Aim: find the pressure at which LiGaTe2 (I-42d) has a band gap of 1.75 eV (tolerance 0.01 eV). Method: optB88-vdW, run in CP2K 2026.2. Before these runs the structures were relaxed with a different method, PBEsol. The available settings are 0, 0.5, 1 and 2 GPa. No runs are possible between or beyond them.

First run at 0 GPa: 1.68 eV. A value below the target at the end of the range leaves only one direction open. The run with 1 GPa comes next and gives 1.78 eV. From a linear estimate the target lies at about 0.70 GPa. The run at 0.5 GPa, as near as is available, gives 1.73 eV. The target of 1.75 eV lies between the results of the neighbouring settings 0.5 GPa and 1 GPa. Both fall outside tolerance, so the search stops here. 0.5 GPa is the nearer, at 1.73 eV. A straight line between them meets the target at roughly 0.70 GPa.